# Search over share of Al replaced by B for a set lattice parameter c of InAlN2 (P3m1)

The question is which share of Al replaced by B brings the lattice parameter c of InAlN2 (P3m1) to 5.32 Å, within 0.01 Å. Calculations with TPSS in VASP 6.6.1 answer it. The set of possible settings is limited to 0, 33.3, 66.7 and 100 %.

The search starts at 100 %. The result is 5.24 Å.

The first setting lay at the edge of the range. The resulting value was too low. The search could only continue in one direction. It continued with 66.7 %. The value there is 5.32 Å.

This meets the target of 5.32 Å within the tolerance. The search stops after two runs.